The task is to find the pressure that brings the volume per atom of Cu3AsSe3S (R3m) to 20.44 Å³, within 0.05 Å³. Each run is a calculation with HSE06 in the unnamed code. Only the settings 0, 1, 2 and 4 GPa are available for the calculations.

We begin at 0 GPa. The result is 20.76 Å³. Physics helps here: pressure lowers the volume per atom. The current value is too high. So we move to 2 GPa. Its result is 20.18 Å³. A linear estimate from the last two runs gives about 1.1 GPa. The nearest setting we can use is 1 GPa. There the value is 20.46 Å³. The tolerance is met. The search took three runs.